We have 14 films that contain indium and want the one whose ionisation energy is 5.39 eV, give or take 0.04 eV. Using r2SCAN in VASP 6.6.1, we compute the ionisation energy candidate by candidate. We start from known values. Earlier calculations give the following mean nearest-neighbour distances:

```
candidate	crystal structure	film	mean nearest-neighbour distance (Å)
Al2InP3(11-20)	P3m1	6.0 Å	2.3643
InAs(10-10)	wurtzite	3.7 Å	2.5995
In3AsP2(11-20)	P3m1	6.3 Å	2.5515
Al2InSb3(11-20)	P3m1	6.7 Å	2.6926
InAgSe2(110)	I-42d	4.3 Å	2.5412
InP(11-20)	wurtzite	8.3 Å	2.5166
ScIn2N3(100)	Cmc2_1	10.7 Å	2.0951
AlInAs2(11-20)	R3m	8.4 Å	2.4850
Ga3In2As5(010)	Cm	6.2 Å	2.4832
In2AsP(11-20)	R3m	6.3 Å	2.5615
InAlN2(11-20)	P3m1	6.6 Å	1.9264
AlGaInAs3(11-20)	P3m1	4.2 Å	2.4298
In2SbAs(11-20)	P3m1	6.7 Å	2.6808
GaInS3(100)	C2/m	8.0 Å	2.3558
```

Earlier results give a guide for films that contain indium: when the mean nearest-neighbour distance is larger, the ionisation energy is mostly lower. Our first calculation, for GaInS3(100), gives 7.07 eV. Above the target, so we choose Al2InSb3(11-20), whose mean nearest-neighbour distance of 2.6926 Å is larger, and obtain 5.06 eV. A linear estimate from the last two results points to a mean nearest-neighbour distance of roughly 2.6373 Å. The closest remaining candidate is InAs(10-10), at 2.5995 Å, which gives 5.27 eV. A straight line through the last two results puts the target at a mean nearest-neighbour distance of about 2.5463 Å. Of those left, InAgSe2(110) comes nearest (2.5412 Å), and it gives 6.13 eV. Drawing a straight line through the two latest results, we expect the target near a mean nearest-neighbour distance of 2.5914 Å. We take In2AsP(11-20) (2.5615 Å) and get 5.27 eV. Too low, so we move to a smaller mean nearest-neighbour distance and try In3AsP2(11-20) (2.5515 Å), which gives 5.33 eV. Let's close this search. Our rule and the runs so far tell us the right crystal should sit between 2.5412 Å and 2.5515 Å in mean nearest-neighbour distance. There is no remaining candidate in that interval. Of everything we computed, In3AsP2(11-20) came closest, with 5.33 eV.